Task: search 11 crystals of space group R3 for a density of 5.840 g/cm³ within 0.300 g/cm³, running PBE in GPAW 26.7.0 for one candidate at a time. For each candidate, the mean atomic mass is given:

```json
[
  {"candidate": "Ru4Ge3Sn", "mean atomic mass (u)": 92.61},
  {"candidate": "MgZnSn2O6", "mean atomic mass (u)": 42.31},
  {"candidate": "MgZnSiSnO6", "mean atomic mass (u)": 33.25},
  {"candidate": "Ti2CoNiO6", "mean atomic mass (u)": 30.94},
  {"candidate": "Ti3V3GaGe", "mean atomic mass (u)": 54.85},
  {"candidate": "HfZn2GeO6", "mean atomic mass (u)": 47.79},
  {"candidate": "ZnCdSn2O6", "mean atomic mass (u)": 51.12},
  {"candidate": "Si6GeC", "mean atomic mass (u)": 31.64},
  {"candidate": "Ta3ZnMo3Ge", "mean atomic mass (u)": 121.09},
  {"candidate": "HfZn2PbO6", "mean atomic mass (u)": 61.24},
  {"candidate": "Si3C3N8", "mean atomic mass (u)": 16.60}
]
```

Earlier results for crystals of space group R3 show that a higher mean atomic mass mostly goes with a higher density. This guides the choice. The first candidate is Ru4Ge3Sn, with a density of 10.003 g/cm³. The result is above the target, so we move to a lower mean atomic mass and take HfZn2GeO6, at 47.79 u. Result: 7.282 g/cm³. By a straight line through the last two points, the target needs a mean atomic mass near 24.04 u. Ti2CoNiO6, with 30.94 u, is closest among the rest and yields 4.967 g/cm³. Linear estimate from the last two results: a mean atomic mass of about 37.29 u. The closest remaining candidate is MgZnSiSnO6, at 33.25 u. It gives 5.224 g/cm³. To bring the value up, we choose a higher mean atomic mass. MgZnSn2O6 has 42.31 u and gives 5.979 g/cm³. This is the one looked for. It agrees with 5.840 g/cm³ within the tolerance.